**Matching a target electron affinity within films that contain arsenic**

The search covers 9 films that contain arsenic. The goal is an electron affinity of 3.757 eV within 0.040 eV, calculated for each candidate in turn with HSE06 in VASP 6.6.1. All calculations use geometries relaxed beforehand with PBEsol. Previous calculations supply the band gap of all candidates, listed below.

| candidate | crystal structure | film | band gap (eV) |
|---|---|---|---|
| Al2AsP(11-20) | R3m | 17.7 Å | 1.649 |
| In2SbAs(11-20) | R3m | 8.9 Å | 1.348 |
| GaInSbAs(11-20) | P3m1 | 4.3 Å | 2.156 |
| LiBeAs(100) | P4/nmm | 7.5 Å | 1.942 |
| Ga3SbAs2(11-20) | P3m1 | 6.2 Å | 0.700 |
| NaAsBrF5(001) | – | 8 Å, Br at the surface | 4.499 |
| Al2GaAs3(100) | I-4m2 | 6.0 Å | 0.851 |
| Ti2Rh2SbAs(110) | – | 8 Å, Sb at the surface | 0.433 |
| Al5SbAs4(11-20) | R3m | 8.2 Å | 1.533 |

Among films that contain arsenic, those with a larger band gap mostly have a smaller electron affinity in earlier results, and this guides our choice.

1. Al2GaAs3(100) comes first, with an electron affinity of 4.827 eV.
2. The value is too high. Next is GaInSbAs(11-20), whose band gap of 2.156 eV is larger, and the result is 3.445 eV.
3. The last two points suggest, on a straight line, a band gap of roughly 1.861 eV. Among the remaining crystals LiBeAs(100) is closest, at 1.942 eV. Its result is 2.523 eV.
4. With LiBeAs(100), the value moves the wrong way. The band gap does not tell the whole story, so you keep searching. Since the value falls short of the target, In2SbAs(11-20) comes next, with a smaller band gap of 1.348 eV. It gives 3.731 eV.

The value is close enough to 3.757 eV, so this crystal is the answer.